For YScGaN3 (Imm2), we search for the pressure that gives a volume per atom of 11.259 Å³, within 0.030 Å³. Each run uses PET-MAD-S 1.6+D3(BJ) in UPET. We can run the calculations only at 0, 2.5, 5, 7.5 and 10 GPa.

Our first run uses 0 GPa and returns 11.805 Å³.

With the value too high, we turn to 2.5 GPa, because pressure lowers the volume per atom. This run gives 11.655 Å³.

A straight line through the last two runs reaches the target at about 9.1 GPa. The nearest available setting is 10 GPa, which gives 11.257 Å³.

This lies within the tolerance, so the search stops here after three runs.

Here are all of these runs in one table, in the order we ran them.

| pressure (GPa) | volume per atom (Å³) |
|---|---|
| 0 | 11.805 |
| 2.5 | 11.655 |
| 10 | 11.257 |